Tuning the mean nearest-neighbour distance of MgZnO2 (R3m) by biaxial strain in the (10-10) plane

Target: a mean nearest-neighbour distance of 1.9535 Å for MgZnO2 (R3m), within 0.0010 Å. The setting varied is biaxial strain in the (10-10) plane, and the mean nearest-neighbour distance is calculated with PET-MAD-S 1.6 using UPET 0.3.1. Runs are available only at -2, -1, 0, +1 and +2 %.

First, at +1 %: 1.9735 Å. The value so far is too high. Since stretching a crystal usually moves its atoms apart, the next run moves to −1 %, which gives 1.9604 Å.

Drawing a straight line through the last two results puts the target near −2.1 %. At −2 %, the nearest setting available, the result is 1.9539 Å. That is within tolerance of the target, so the search stops here.